Among 15 antimony-doped crystals, one with a maximum gap near the Fermi level of 0.350 eV (within 0.080 eV) is sought. Candidates are calculated one after the other with PBE in VASP. From earlier calculations, distance to the site's neighbours is available for every candidate and is given in the table below.

| candidate | crystal structure | defect | mean distance to neighbours (Å) |
|---|---|---|---|
| RbLuSe2 | R-3m | Sb-doped, cell of 28 atoms | 3.05 |
| Si5GeN8 | R-3m | Sb-doped, cell of 28 atoms | 2.08 |
| HfGeSn2O8 | Cmm2 | Sb-doped, cell of 24 atoms | 2.11 |
| Si5Ge | P3m1 | Sb-doped, cell of 36 atoms | 2.59 |
| Ti5SiN8 | I-4 | Sb-doped, cell of 28 atoms | 2.06 |
| Mg2SiGeO6 | R3 | Sb-doped, cell of 40 atoms | 2.12 |
| Si3GeO8 | Immm | Sb-doped, cell of 48 atoms | 2.05 |
| HfSi2SnO8 | I-4m2 | Sb-doped, cell of 48 atoms | 2.26 |
| RbLaAl2As2 | Pm | Sb-doped, cell of 24 atoms | 2.85 |
| Si3GeC4 | P-43m | Sb-doped, cell of 32 atoms | 2.10 |
| HfSnS4 | Imma | Sb-doped, cell of 24 atoms | 2.49 |
| Si3N4 | P6_3/m | Sb-doped, cell of 28 atoms | 2.05 |
| ZnO | rock salt | Sb-doped, cell of 54 atoms | 2.28 |
| CaPtB2O6 | R-3 | Sb-doped, cell of 40 atoms | 2.03 |
| Pb6Te5Se | C2/m | Sb-doped, cell of 24 atoms | 3.18 |

Earlier results for antimony-doped crystals indicate that those with a larger distance to the site's neighbours mostly have a smaller maximum gap near the Fermi level, and the choice was guided by this.

1. Starting with Sb-doped HfSnS4, a value of 0.663 eV is found.
2. This is too high, so a crystal with a larger distance to the site's neighbours is taken next: Sb-doped Si5Ge, with a distance to the site's neighbours of 2.59 Å. It gives 0.393 eV.

With the target of 0.350 eV matched within tolerance, the search ends at this crystal after two runs.